Tuning the mean nearest-neighbour distance of TaSi2C3 (P3m1) by biaxial strain in the (0001) plane

Aim: find the biaxial strain in the (0001) plane at which TaSi2C3 (P3m1) has a mean nearest-neighbour distance of 1.9327 Å, within 0.0009 Å. The runs use PBEsol in VASP. We can run at -1, -0.5, 0, +0.5 and +1 % and at no other settings.

We begin at -1 %, which gives 1.9195 Å. Because stretching a crystal usually moves its atoms apart, and the current value is too low, -0.5 % is the setting to try next. It gives 1.9252 Å. The last two runs, joined by a straight line, point to roughly +0.16 %. Running at 0 %, the nearest available, gives 1.9305 Å. The last step went the right way but not far enough, so the next run is at +0.5 %, further on. It gives 1.9352 Å. No setting hits the target. 0 % and +0.5 % are neighbours and 1.9327 Å lies between their results, but neither is within the tolerance. Closest is 0 % at 1.9305 Å. A straight line between the two reaches 1.9327 Å at about +0.23 %.